Question: which of 12 crystals of space group R3m has a minimum direct gap of 1.9 eV, within 0.1 eV? Minimum direct gap was calculated one candidate at a time with PBE in VASP 6.6.1.

Candidates with their known mean atomic mass:

| candidate | mean atomic mass (u) |
|---|---|
| MgSe | 51.64 |
| Sc2Zn2CdO6 | 39.01 |
| Ca2Zn5O7 | 37.07 |
| Ga3PO7 | 32.01 |
| CuBS2 | 34.62 |
| Zn4TeSeS2 | 66.53 |
| MgS | 28.18 |
| PbSnS3 | 84.42 |
| ScZnGaO4 | 34.87 |
| Sc3InBN5 | 33.05 |
| ScAlMgO4 | 22.89 |
| Al5BiSb4 | 83.09 |

Previous results for crystals of space group R3m say that a higher mean atomic mass mostly means a smaller minimum direct gap, at least within this group. The search relies on that.

I started with ScAlMgO4. Result: 4.3 eV.

The result is too high. Zn4TeSeS2, whose mean atomic mass is 66.53 u and so higher, gives 0.2 eV.

A linear estimate through the last two runs gives about 48.44 u in mean atomic mass. The closest candidate not yet run is MgSe, at 51.64 u. It gives 2.5 eV.

Nothing found. Going by the data collected and the rule the search follows, the window for mean atomic mass is 51.64 u to 66.53 u, and no remaining candidate sits inside it. The nearest value came from MgSe: 2.5 eV.